For ZrTiO4 (Pmma), the share of Ti replaced by Sn is changed until the formation energy is -2.92 eV/atom, within 0.03 eV/atom. All runs are done with PBEsol in the unnamed code. Only the values 0, 25, 50, 75 and 100 % can be sampled in the calculations.

The first run, at 100 %, gives -2.59 eV/atom. Run one used the outermost setting, and the value came out too high. The remaining settings are all on one side. The search moved to 75 %. This run gave -2.75 eV/atom. From a straight line through the last two points, the target lies at about 48 %. The run at 50 % gives -2.91 eV/atom. The value is within the tolerance. No further runs are needed. The search took three runs.

The runs are collected in the table that follows, in the order they were carried out.

```
share replaced (%)  formation energy (eV/atom)
100                                      -2.59
75                                       -2.75
50                                       -2.91
```